In this exercise we ask at which strain along [010] under uniaxial stress the density of Al2Ga2InAs5 (Cm) reaches 4.60 g/cm³, within 0.01 g/cm³. We answer it with PBEsol calculations in CP2K 2026.2. Keep in mind that results can be obtained for -2, -1, 0, +1 and +2 % only, so those are the settings we can check.

As a starting point we take 0 %, which gives 4.65 g/cm³.

So far the result is too high. Here it helps that stretching a crystal usually lowers its density. Following that, we move to +2 %, which gives 4.60 g/cm³. The result falls within the tolerance, so the search is finished after two runs.